It was to be found at which thickness of a film with (110) faces the electron affinity of HgTe (zinc blende) comes to 4.57 eV, within 0.02 eV. For this, calculations were run with PBE in VASP 6.6.1. Runs can only be carried out at the following settings: 7.1, 9.4, 11.8 and 14.1 Å.

The first run, at 9.4 Å, gave 4.34 eV. Too low a value was obtained, and one run does not show which way to go. A second run at 11.8 Å gave 4.58 eV. With this result the target of 4.57 eV is reached within the tolerance, and the search was ended after two runs.